Screening crystals of space group Pmmm by longitudinal speed of sound

The task is to identify which of 9 crystals of space group Pmmm has a longitudinal speed of sound within 0.10 km/s of 5.18 km/s, calculating the longitudinal speed of sound with MACE-MPA-0 in MACE 0.3.16 for one candidate at a time. Values of mean nearest-neighbour distance from earlier calculations are available for all candidates and are shown in the following table.

| candidate | mean nearest-neighbour distance (Å) |
|---|---|
| BaSrZrTiO6 | 2.19 |
| MnFe2Co | 2.47 |
| AlCuAgPt | 2.65 |
| ScZrGa2 | 2.95 |
| NiCuPd4Sn2 | 2.73 |
| YSc3In2N6 | 2.30 |
| ZrHfTiNbO8 | 2.05 |
| FeNi2Re | 2.52 |
| Fe3Ni5PdPt3 | 2.56 |

Among crystals of space group Pmmm, a larger mean nearest-neighbour distance has mostly gone with a lower longitudinal speed of sound in earlier results, and the search uses this as a guide.

For FeNi2Re, the first candidate, the longitudinal speed of sound comes out at 5.44 km/s.

To bring the value down, Fe3Ni5PdPt3 is chosen for its larger mean nearest-neighbour distance of 2.56 Å. It yields 5.15 km/s.

The search therefore ends: this is the crystal sought.